At which share of Nb replaced by Ta does the lattice parameter c of NbGe2 (P6_222) come to 6.856 Å, within 0.002 Å? Calculations with optB88-vdW in CP2K answer this. For this exercise, the available settings are limited to 0, 33.3, 66.7 and 100 %.

The search begins at 100 %, which gives 6.824 Å. Since the starting setting was an extreme one and its result came out too low, the search can only move in one direction. Trying 33.3 % gives 6.856 Å. That is close enough to 6.856 Å to lie within the tolerance, so the search stops after two runs.